This search varies the pressure for CoNiRuSi6 (P3m1). The target lattice parameter a is 3.79 Å, within 0.01 Å. Each run is a calculation with PBE in GPAW 26.7.0. The available settings are 0, 5, 10, 15 and 20 GPa. No other setting can be run.

First run at 0 GPa. Result: 3.87 Å. The value is too high. We know that pressure usually shortens the lattice parameters. So we move to 5 GPa. The result is 3.82 Å.

From the last two runs, a straight line puts the target at about 8.0 GPa. At 10 GPa, the closest setting, the run gives 3.79 Å. The result is close enough to the target. No further run is needed.